Our target is a density of 5.772 g/cm³, with a tolerance of 0.030 g/cm³. The candidates are 8 crystals that contain cadmium. We compute their densities one by one with Stillinger-Weber in LAMMPS. We already have the mean atomic mass for each crystal. It is shown in the table.

```
candidate    structure  mean atomic mass (u)
ZnCd3Te2Se2         Cm                 102.0
Cd3Te2Se          P3m1                 111.9
Zn2Cd2SeS3          Pm                  66.3
Cd3Hg2Se3S2        R3m                 103.9
ZnCd2TeSeS        Pmm2                  88.1
Zn3CdSe4          Amm2                  78.1
Cd3HgSeS3           Pm                  89.1
Cd3HgTe2S2          Cm                 107.1
```

Earlier results give us a guide for crystals that contain cadmium. The mean atomic mass and the density mostly rise together in them. So a higher mean atomic mass points to a higher density.

The first candidate is Cd3HgTe2S2. Its density comes out as 6.110 g/cm³. The result exceeds the target. The next candidate should have a lower mean atomic mass. We take ZnCd3Te2Se2, whose mean atomic mass is 102.0 u, and obtain 5.782 g/cm³. The tolerance is met. We have found the crystal after two runs.